Calculations with PBEsol in VASP 6.6.1 were used to determine at which pressure the mean nearest-neighbour distance of TiSnPb2S6 (Amm2) came to 2.403 Å, within 0.001 Å. Runs were possible at 0, 1, 2 and 4 GPa and at no intermediate or further settings.

Starting at 0 GPa, the first result was 2.410 Å. Because pressure usually brings the atoms closer together, and the value obtained so far was too high, the appropriate next setting was 1 GPa. It gave 2.405 Å.

That step moved towards the target without reaching it, and a run further on, at 2 GPa, gave 2.402 Å. This met the target within the tolerance, which concluded the search. By interpolation between the runs, the value of exactly 2.403 Å would have been obtained at about 1.67 GPa.